# The share of Hf replaced by Sn at which HfC (zinc blende) reaches the wanted volume per atom

For HfC (zinc blende), we want a volume per atom of 16.51 Å³ (within 0.04 Å³) and ask which share of Hf replaced by Sn gives it. Calculations with PBE in CP2K were used to find out. Our choice was restricted to the settings we could actually run, which were 0, 25, 50, 75 and 100 %.

At 25 %, the result is 16.21 Å³. This is lower than we want, and we need a second point to see which way to go. At 75 % we get 16.64 Å³. The linear estimate from the last two runs is about 60 %. We used 50 %, the nearest available setting, which gives 16.50 Å³. We stopped here, since this result is within the tolerance. In total the search took three runs.